**Which of the films that contain zinc has the ionisation energy I want?**

I had 9 films that contain zinc and wanted one with an ionisation energy of 6.46 eV, give or take 0.08 eV. Using HSE06+D3(BJ) in VASP, I calculated the ionisation energy for one candidate after another. All structures were first relaxed with PBEsol, and the calculations start from those. Before choosing, it helps to look at the band gap of the candidates, which earlier calculations have already supplied. The table below gathers them.

<table>
<tr><th>candidate</th><th>crystal structure</th><th>film</th><th>band gap (eV)</th></tr>
<tr><td>ZnS(110)</td><td>zinc blende</td><td>9.5 Å</td><td>3.66</td></tr>
<tr><td>Zn5Se2S3(110)</td><td>–</td><td>10 Å, Se at the surface</td><td>3.25</td></tr>
<tr><td>Zn2Si2Sb2AsP(11-20)</td><td>–</td><td>8 Å, P at the surface</td><td>0.93</td></tr>
<tr><td>CdZnS2(11-20)</td><td>P3m1</td><td>7.9 Å</td><td>3.32</td></tr>
<tr><td>Zn5S3O2(110)</td><td>–</td><td>10 Å, O at the surface</td><td>2.50</td></tr>
<tr><td>MgZn2O3(10-10)</td><td>–</td><td>10 Å, Zn at the surface</td><td>1.06</td></tr>
<tr><td>MgZn3SeS3(010)</td><td>Cm</td><td>9.7 Å</td><td>3.73</td></tr>
<tr><td>Zn2Si2BiSb2As(11-20)</td><td>–</td><td>8 Å, Bi at the surface</td><td>0.58</td></tr>
<tr><td>KZnBi(100)</td><td>P4/nmm</td><td>4.7 Å</td><td>0.48</td></tr>
</table>

For films that contain zinc, earlier results show a clear tendency: a larger band gap mostly comes with a higher ionisation energy. I let this guide the choice.

The first candidate is Zn2Si2BiSb2As(11-20), and its ionisation energy comes out as 4.73 eV. That is too low, so next comes a crystal with a larger band gap: Zn5S3O2(110), with 2.50 eV. It gives 6.18 eV. Drawing a straight line through the last two results, I expect the target near a band gap of 2.87 eV. The closest candidate left is Zn5Se2S3(110), at 3.25 eV, which gives 6.32 eV. Since the value is too low, I chose CdZnS2(11-20), with a band gap of 3.32 eV, which is larger. The result is 6.80 eV. The window I ended up with runs from 3.25 eV to 3.32 eV. That is where the band gap of the crystal I wanted ought to fall, given the rule I followed and the numbers from four runs. But none of the candidates I had yet to try has a band gap inside it. The closest was Zn5Se2S3(110), at 6.32 eV.